Finding a crystal with a target elastic constant C13 among crystals that contain palladium

The aim is to find which of 14 crystals that contain palladium has an elastic constant C13 of 130.3 GPa within 5.0 GPa. Calculations with HSE06 in the unnamed plane-wave code treat the candidates one after the other.

For each candidate, the volume per atom is known from earlier calculations, as the following table shows.

```json
[
  {"candidate": "In4CuPd (P4/mmm)", "volume per atom (Å³)": 21.55},
  {"candidate": "Pd3Se2 (R32)", "volume per atom (Å³)": 18.78},
  {"candidate": "Y3Zn2Pd (P4/mmm)", "volume per atom (Å³)": 22.55},
  {"candidate": "La2CuPd (P4/mmm)", "volume per atom (Å³)": 24.91},
  {"candidate": "TaPd (P4/nmm)", "volume per atom (Å³)": 16.35},
  {"candidate": "PdIrO2 (R-3m)", "volume per atom (Å³)": 12.42},
  {"candidate": "PdPb (NiAs type)", "volume per atom (Å³)": 21.88},
  {"candidate": "CuPd2Sn (P4/mmm)", "volume per atom (Å³)": 15.54},
  {"candidate": "SrPdGe3 (I4mm)", "volume per atom (Å³)": 20.63},
  {"candidate": "AlPd3 (I4/mcm)", "volume per atom (Å³)": 14.57},
  {"candidate": "Zr3Al3Cu2Pd (P-62m)", "volume per atom (Å³)": 16.94},
  {"candidate": "In4CoPd (P4/mmm)", "volume per atom (Å³)": 20.55},
  {"candidate": "SrCuPdGe2 (I-4m2)", "volume per atom (Å³)": 19.36},
  {"candidate": "GaPd5P (P4/mmm)", "volume per atom (Å³)": 14.69}
]
```

The choice of candidates follows a trend seen in earlier results for crystals that contain palladium. In these, a larger volume per atom usually comes with a lower elastic constant C13.

1. For PdPb, the first candidate, the calculation gives 74.2 GPa.
2. To bring the value up, we move to Zr3Al3Cu2Pd, which has a smaller volume per atom (16.94 Å³). Its result is 104.2 GPa.
3. A straight line through the last two results puts the target at a volume per atom of about 12.64 Å³. Of the remaining candidates, PdIrO2 comes closest (12.42 Å³) and gives 172.7 GPa.
4. From a straight line through the two most recent results, the target corresponds to a volume per atom of about 15.22 Å³. The closest remaining crystal is CuPd2Sn (15.54 Å³), with a result of 130.6 GPa.

The value matches the target of 130.3 GPa within the tolerance, so this crystal ends the search after four runs.